## Finding the strain along [0001] under uniaxial stress at which BaTiO3 (P6_3/mmc) reaches a target band gap

The task is to find the strain along [0001] under uniaxial stress at which BaTiO3 (P6_3/mmc) has a band gap of 1.81 eV, to within 0.01 eV. Each run uses PBE in VASP 6.6.1. Runs can only be done at -2, -1, 0, +1 and +2 %. Nothing in between is available.

The search begins at 0 %, with a result of 1.78 eV. With the value too low and no trend from one run, the next calculation at -2 % gives 1.70 eV. Joining the last two results by a straight line gives about +0.8 % for the target. At +1 %, the nearest setting, the result is 1.81 eV. This lies within the tolerance, and the search ends.